At which biaxial strain in its plane does the film height of WS2 (single layer) reach 3.12 Å, within 0.01 Å? SevenNet-0 calculations in SevenNet 0.13.0 answer this. No setting other than -2, -1, 0, +1 and +2 % can be run.

A first calculation at 0 % returns 3.15 Å.

One run cannot show the direction for a value above the target. A run at +2 % is added and gives 3.10 Å.

By a linear estimate the target lies at about +1.2 %. The run at +1 %, the nearest setting, gives 3.12 Å.

With 3.12 Å at +1 %, the target is met after three runs.

All runs described above are listed below in the order they were made.

| strain (%) | height (Å) |
|---|---|
| 0 | 3.15 |
| 2 | 3.10 |
| 1 | 3.12 |